Searching among crystals of space group P-3m1 for a target longitudinal speed of sound

The aim is to find which of 14 crystals of space group P-3m1 has a longitudinal speed of sound of 5.89 km/s, within 0.20 km/s. The longitudinal speed of sound is calculated for one candidate at a time with PBEsol in the unnamed code. The candidates and their known mean atomic masses are listed in the table.

```
candidate,mean atomic mass (u)
InAuPd2,131.2
Sr3Ti2RuO9,40.2
Pd3Si2,75.1
AlCo2Ge2,58.0
In3Rh2,110.1
Sc2InN3,41.1
Ta2VC3,74.8
CaMg2As2,47.7
YGa2InO6,43.9
TaNbC,95.3
Sr2MnPbO6,53.3
Ba3HfTi2O9,55.3
Ba3HfSn2O9,64.8
Zr2NbCN2,52.6
```

For crystals of space group P-3m1, earlier results show that a higher mean atomic mass mostly goes with a lower longitudinal speed of sound, and the choice of candidates followed this trend.

The first candidate is Sr3Ti2RuO9, and its longitudinal speed of sound comes out as 7.66 km/s. Since the value is too high, the next candidate is Ta2VC3, with a higher mean atomic mass of 74.8 u. Its result is 7.17 km/s. Because this is too high, we move to a higher mean atomic mass and calculate TaNbC, whose mean atomic mass is 95.3 u. This gives 5.94 km/s. This is within the tolerance, and the search ended after three runs with this crystal.